**Adjusting pressure to reach a set density for Cd2Sn2TeS3 (Pmmm)**

For Cd2Sn2TeS3 (Pmmm), the pressure that gives a density of 5.839 g/cm³, within 0.020 g/cm³, is sought here with PBE in VASP. Calculations can be carried out only at the following settings: 0, 1, 2, 3 and 4 GPa.

The first run, at 3 GPa, gives 6.026 g/cm³.

So far the result is too high, and pressure raises the density. This points to 1 GPa as the next setting, which yields 5.840 g/cm³. This is within the tolerance of the target, and the search ends.